Setting the band gap of Ga3AlAs4 (P3m1) through the strain along [0001] under uniaxial stress

At what strain along [0001] under uniaxial stress does the band gap of Ga3AlAs4 (P3m1) come to 1.90 eV, within 0.02 eV? The runs below, done with PBE0 in PySCF, answer this. The relaxation of the structures was done separately, with r2SCAN, before these calculations. Keep in mind that we can run it at 0, +1.2, +2.4 and +3.6 %, and at no other setting.

I started at 0 %, which gave 2.02 eV. The first run was at one end of the available settings, and its result came out too high. That leaves only the settings on one side, so the next run used +2.4 %, which gives 1.86 eV. The results at 0 % and +2.4 % bracket the target, so the next run was at +1.2 %. It gave 1.96 eV. +1.2 % and +2.4 % are neighbouring settings, and the target of 1.90 eV lies between their results, but neither comes within the tolerance. The closer of the two is +2.4 %, at 1.86 eV. A straight line between the two results would reach 1.90 eV at about +1.9 %.